# Finding the pressure that gives Cu5Au5Sn2 (P2) the required density

The question is at which pressure the density of Cu5Au5Sn2 (P2) reaches 14.139 g/cm³, within 0.040 g/cm³. We answer it with r2SCAN calculations in the unnamed code. Only the settings 0, 2.5, 5, 7.5 and 10 GPa can be used here, so any value in between has to be judged from these runs.

At 0 GPa, the result is 13.448 g/cm³. At this point the result is too low. It is known that pressure raises the density. Following that, the next run uses 2.5 GPa, and the value there is 13.695 g/cm³. Fitting a straight line to the last two runs gives about 7.0 GPa. The nearest available setting, 7.5 GPa, yields 14.135 g/cm³. That meets the target within the tolerance, which ends the search after three runs.